The question: which of 11 crystals of space group I4/mmm that contain oxygen has a volume per atom of 14.52 Å³, within 0.10 Å³? The volume per atom is calculated with WC in SIESTA, for one candidate at a time. We start from the mean atomic mass, which is known for all candidates:

```
candidate  mean atomic mass (u)
La2CuO4                    57.9
Ba2PdPbO4                  81.5
Ca2SiO4                    24.6
Ba2ZrO4                    61.4
Ti2N2O                     27.9
TiPb2O4                    75.2
Ba2HfO4                    73.9
La2PdO4                    64.0
SrO2                       39.9
La2PtO4                    76.7
InCd2SbO2                  82.2
```

Among crystals of space group I4/mmm that contain oxygen, a higher mean atomic mass mostly goes with a larger volume per atom. We use this to choose the next candidate. Start with Ca2SiO4. The calculated volume per atom is 10.61 Å³. Too low. The next candidate should have a higher mean atomic mass. We take La2PdO4 (64.0 u), which gives 14.55 Å³. This crystal meets the target of 14.52 Å³. The search is complete.